Search among crystals of space group P4/mbm for a target density

A search was made among 13 crystals of space group P4/mbm for a density of 13.38 g/cm³, within 0.40 g/cm³, with each candidate calculated in turn using PBEsol in VASP 6.6.1. The following table gives the mean atomic mass of each candidate, which was known before the search began.

| candidate | mean atomic mass (u) |
|---|---|
| Ta3Be2 | 112.2 |
| SrZrO3 | 45.4 |
| ZrTiPb2O6 | 64.9 |
| YB2C2 | 26.9 |
| LaB2C2 | 36.9 |
| Ga3Ge2 | 70.9 |
| CrOsO6 | 42.3 |
| Ti2RuSi2 | 50.6 |
| TiNb2Si2 | 58.0 |
| ScB2C2 | 18.1 |
| AlPt3 | 153.1 |
| WTeO6 | 50.9 |
| NaAsTe2 | 88.3 |

The choice of candidates was guided by earlier results for crystals of space group P4/mbm, in which the density was mostly higher where the mean atomic mass was higher. Starting with Ga3Ge2, the calculation gave 6.20 g/cm³. Being too low, the result led to the choice of AlPt3, a crystal with a higher mean atomic mass of 153.1 u, which yielded 17.47 g/cm³. A linear estimate based on the last two results gave a mean atomic mass of about 123.3 u. The candidate Ta3Be2, with 112.2 u, was closest and resulted in 13.47 g/cm³. The value agreed with the target of 13.38 g/cm³, so this crystal was taken as the one sought.